I looked for the pressure at which NiAs (NiAs type) has a lattice parameter a of 3.574 Å, allowing 0.004 Å either way, using PET-OMat-S in UPET. As it stands, we can compute results at 0, 2.5, 5, 7.5 and 10 GPa and at no other settings.

The first run, at 0 GPa, gave 3.612 Å. With the result too high, I relied on the fact that pressure usually shortens the lattice parameters. That points towards 5 GPa, which gave 3.574 Å. With this result the target is met within the tolerance, after two runs.